Share of Sn replaced by Hf needed to reach a target band gap in Si2GeSn3N8 (Pm)

For Si2GeSn3N8 (Pm), the question is which share of Sn replaced by Hf gives a band gap of 2.056 eV, within 0.060 eV. Calculations with PBE, run in SIESTA 5.4.2, are used to answer it. Calculations are available only at the following settings: 0, 33.3, 66.7 and 100 %.

We begin at 33.3 %, where the calculation gives 1.048 eV. This is too low, and with only one run it is not yet clear which way to go. A second run is therefore made at 100 %, giving 2.092 eV. Since this lies within the tolerance, the search is finished.